**Searching crystals that contain cobalt for a target quasiparticle mass enhancement**

Which of 13 crystals that contain cobalt has a quasiparticle mass enhancement of 1.21, within 0.04? The quasiparticle mass enhancement is calculated for one candidate at a time with PBEsol+DMFT in w2dynamics 1.1.5 on the bands of Quantum ESPRESSO 7.5. The calculations start from structures that were relaxed earlier with r2SCAN. DMFT describes the paramagnet at 600 K. Earlier calculations provide the maximum instantaneous d-shell moment for every candidate, as shown in the following table.

```
candidate             max. instantaneous moment of a d shell (μB)
CoSn (NiAs type)                                             1.39
CoNi3Cu4 (R3m)                                               1.65
Co2ReGe (Heusler)                                            1.46
Ga2CoIr (P4/mmm)                                             1.41
CoNi2RuSi8 (R-3m)                                            1.34
Al3Co2Ag (P4/mmm)                                            1.32
AlCo2SiGe (P3m1)                                             1.30
In4CoPd (P4/mmm)                                             1.43
NbCo2Ag (Heusler)                                            1.75
CoCu7 (P-6m2)                                                1.65
CoNiSi2 (Pmc2_1)                                             1.32
Ti4Al3CoCu8 (P4/mmm)                                         1.70
Ti2Co3PtIr2 (C2/m)                                           1.59
```

For crystals that contain cobalt, earlier results indicate that the quasiparticle mass enhancement is mostly larger where the maximum instantaneous d-shell moment is larger. The search uses this to decide which candidate to try.

The first calculation is for Al3Co2Ag. Its quasiparticle mass enhancement comes out as 1.37. Because the value is too high, the search turns to AlCo2SiGe, which has a smaller maximum instantaneous d-shell moment (1.30 μB). The calculation gives 1.21. This crystal is the one that was looked for, so the search ends here.